# Finding a crystal with a set minimum direct gap among crystals of space group P2_1/m

Goal: find among 11 crystals of space group P2_1/m a crystal whose minimum direct gap is 4.1 eV, within 0.2 eV. Each candidate was calculated separately with LDA in SIESTA 5.4.2. The crystal structures had been relaxed with PBEsol before these calculations. For each candidate, the mean atomic mass was known beforehand:

| candidate | mean atomic mass (u) |
|---|---|
| ZrTiO4 | 34 |
| ZrSi2N4 | 29 |
| Ag2CO3 | 46 |
| AgBi2S3Cl | 94 |
| GeSn2N4 | 52 |
| Sc2GaInN4 | 41 |
| CsPH2O4 | 29 |
| Na2SiSnCO7 | 26 |
| HfSi2N4 | 42 |
| Si2GeN4 | 26 |
| Y2Si2O7 | 31 |

Among crystals of space group P2_1/m, a higher mean atomic mass had mostly gone with a smaller minimum direct gap in earlier results, and we chose candidates accordingly.

First calculated was Y2Si2O7, with a minimum direct gap of 5.3 eV.

The value was above the target. We moved to a higher mean atomic mass and took Ag2CO3 (46 u), which gave 1.2 eV.

Following a straight line through the last two points, we aimed for a mean atomic mass of about 35 u. The nearest remaining crystal, ZrTiO4 at 34 u, gave 3.3 eV.

Between 31 u and 34 u was where the mean atomic mass of the wanted crystal should have been, according to the search rule and the results collected. When the search ended, no candidate left untried had a mean atomic mass in that range. The result nearest to it came from ZrTiO4, at 3.3 eV.